Finding a given effective hole mass among crystals of space group P3m1

Which of 10 crystals of space group P3m1 comes to an effective hole mass of 0.319 mₑ, give or take 0.020 mₑ? To find out, PBE calculations in FLEUR MaX-R8.1 are run for one candidate at a time. Structural relaxation was done separately, with PBEsol, prior to the calculations reported here.

Earlier calculations give the minimum direct gap of each candidate, as listed in the table below.

| candidate | minimum direct gap (eV) |
|---|---|
| MgZn2Se3 | 1.556 |
| TiSiC2 | 1.062 |
| MgZnGeO3 | 1.079 |
| NaBiTeSe | 0.846 |
| ZnHgS2 | 0.494 |
| Al2SbAs | 0.334 |
| MgHgTe2 | 0.331 |
| ZnBeTeSe | 1.427 |
| ZnSiN2 | 0.782 |
| Zn2HgSeS2 | 0.636 |

Earlier results for crystals of space group P3m1 point to a tendency for the effective hole mass to be larger when the minimum direct gap is larger, and the search makes use of this.

The crystal NaBiTeSe comes first, and its effective hole mass turns out to be 0.147 mₑ.

The value is too low, which points to a larger minimum direct gap. The next choice, TiSiC2 at 1.062 eV, yields 0.329 mₑ.

With this the result falls inside the tolerance, which identifies the crystal that was looked for.